## Searching crystals that contain fluorine for a target band gap

The task is to identify which of 11 crystals that contain fluorine reaches a band gap of 2.029 eV within 0.300 eV. Calculations with rSCAN in VASP treat one candidate at a time.

Earlier calculations provide the formation energy for all candidates. These values are collected below.

| candidate | formation energy (eV/atom) |
|---|---|
| HfNF (half-Heusler) | -2.73 |
| Cd2HgF6 (P-3m1) | -2.22 |
| LiAlF4 (P-43m) | -3.57 |
| LiPF4 (P-43m) | -2.15 |
| LaBiTe2F2 (P3m1) | -2.01 |
| BiTeF (P6_3mc) | -1.22 |
| TiNF (half-Heusler) | -2.13 |
| LiGaF4 (P-43m) | -2.91 |
| LaTeF (P6_3mc) | -2.88 |
| ZnCd2F6 (P-3m1) | -2.49 |
| LiBF4 (P-43m) | -3.14 |

Within crystals that contain fluorine, earlier results link a higher formation energy to a smaller value of band gap in most cases. The candidates are chosen accordingly. The first candidate is Cd2HgF6, with a band gap of 2.516 eV. To bring the value down, the next candidate is TiNF, with a higher formation energy of -2.13 eV/atom. Its result is 1.885 eV. This crystal matches the target 2.029 eV, so the search stops here after two runs.